At which pressure does the density of ZrTi3O8 (Cm) come to 3.98 g/cm³, within 0.04 g/cm³? The search answers this with PBE calculations in the unnamed code. Calculations are available only at 0, 5, 10 and 20 GPa.

At 0 GPa, the first run gives 3.89 g/cm³. A result that is too low calls for a change of setting. The change is chosen because pressure raises the density. 10 GPa is taken next. It yields 4.11 g/cm³. The straight line through the last two points gives 4.1 GPa. The nearest possible setting is 5 GPa. There the value is 4.00 g/cm³. This is within the tolerance. The search ends here.